**Tuning the transverse strain of W2Si3Ge (Pm) by strain along [001] under uniaxial stress**

At what strain along [001] under uniaxial stress does the transverse strain of W2Si3Ge (Pm) come to −0.402 %, within 0.040 %? Calculations with r2SCAN in VASP 6.6.1 will settle this. It is worth stating the constraint explicitly: the only settings available for runs are -3, -1.5, +1.5 and +3 %.

We begin at −3 % and obtain 0.442 %. The value so far is too high. Since a crystal that is stretched in one direction usually shrinks across it, the next setting should lie on the side this indicates, and so we take +1.5 %, which gives −0.212 %. Treating the last two runs as lying on a straight line, the target falls at about +2.8 %. At +3 %, the nearest available setting, we find −0.422 %. With this the target of −0.402 % is reached within the tolerance, and the search ends after three runs.